Finding the pressure at which Si3Ge (P3m1) reaches a target lattice parameter a

We want the pressure at which Si3Ge (P3m1) has a lattice parameter a of 3.90 Å. A tolerance of 0.01 Å is allowed. The runs use SevenNet-l3i5 in SevenNet. The setting is limited to a fixed set. It can take 0, 2, 4 and 8 GPa, and nothing in between.

The first run is at 8 GPa. It gives 3.80 Å.

The current result is too low. We know that pressure usually shortens the lattice parameters. So we move to 2 GPa. The result there is 3.87 Å.

The last two runs define a straight line. It meets the target at roughly -0.6 GPa. At 0 GPa, the nearest setting, we get 3.90 Å.

Close enough. The search stops after three runs.